The aim is a Fermi velocity of 3.288 ×10⁵ m/s for TiNbRu2 (Heusler), within 0.020 ×10⁵ m/s, and the pressure needed for it is determined by calculation (PBE, SIESTA 5.4.2). For this question, results can be obtained at 0, 5, 10 and 15 GPa only.

A first run was made at 15 GPa, giving 3.516 ×10⁵ m/s. The first run used an extreme setting and gave too high a value. The search can therefore proceed in one direction only, and 10 GPa is selected next. The result is 3.434 ×10⁵ m/s. Drawing a straight line through the last two results gives about 1.1 GPa for the target. At 0 GPa, the nearest setting available, 3.252 ×10⁵ m/s was found. Since the target falls between the values at 0 GPa and 10 GPa, a run at 5 GPa, between the two, was made and gave 3.349 ×10⁵ m/s. The search is concluded without a suitable setting being found. The target, 3.288 ×10⁵ m/s, falls between the results for 0 GPa and 5 GPa, but both lie outside the tolerance. The best result is 3.252 ×10⁵ m/s, obtained with 0 GPa, and the target would be reached at about 1.9 GPa by linear interpolation.

The table below lists every run described above, in chronological order.

```
pressure (GPa)  mean Fermi velocity (×10⁵ m/s)
15                                       3.516
10                                       3.434
0                                        3.252
5                                        3.349
```